Among 11 crystals of space group Imm2, one with a mean nearest-neighbour distance of 2.343 Å, within 0.020 Å, is sought. Candidates are calculated one at a time with PET-OMAD-S+D3(BJ) in UPET 0.3.1. The mean atomic mass of each candidate is already known:

| candidate | mean atomic mass (u) |
|---|---|
| Zn3Se2S | 64.36 |
| In3AsP2 | 80.22 |
| GaB2Sb2As | 68.30 |
| W3MoS8 | 75.33 |
| AlGaInAs3 | 72.72 |
| Al2In5SbAs6 | 85.67 |
| Zn3Te2Se | 88.39 |
| Zn5Te2Se2S | 77.21 |
| Al4B4SbAsP6 | 33.36 |
| Ga4PN3 | 43.99 |
| Al5As2P3 | 37.77 |

The choice is guided by earlier results for crystals of space group Imm2: where the mean atomic mass is higher, the mean nearest-neighbour distance is mostly larger as well.

The first candidate is In3AsP2, with a mean nearest-neighbour distance of 2.534 Å. This is too high, so a crystal with a lower mean atomic mass comes next: Zn3Se2S, with 64.36 u. It gives 2.337 Å. This crystal meets the target 2.343 Å within the tolerance and ends the search after two runs.